# Finding the pressure that gives NbS2 (P6_3/mmc) a chosen volume per atom

The aim is a volume per atom of 17.74 Å³ for NbS2 (P6_3/mmc), within 0.10 Å³, and the setting to vary is the pressure. Each run is a rev-vdW-DF2 calculation in Quantum ESPRESSO 7.5. Runs are possible at 0, 2, 4, 6 and 8 GPa, and at no other settings.

The first run, at 0 GPa, gives 19.51 Å³.
The current result is too high. I use the fact that pressure lowers the volume per atom, so 2 GPa is the natural next step. It gives 18.71 Å³.
Drawing a straight line through the last two results, I expect the target near 4.4 GPa. I take the closest available setting, 4 GPa, and get 18.15 Å³.
A linear estimate based on the last two runs points to about 5.5 GPa. At 6 GPa, the nearest available setting, the result is 17.71 Å³.
The result lies within the tolerance of the target, so I am done after four runs.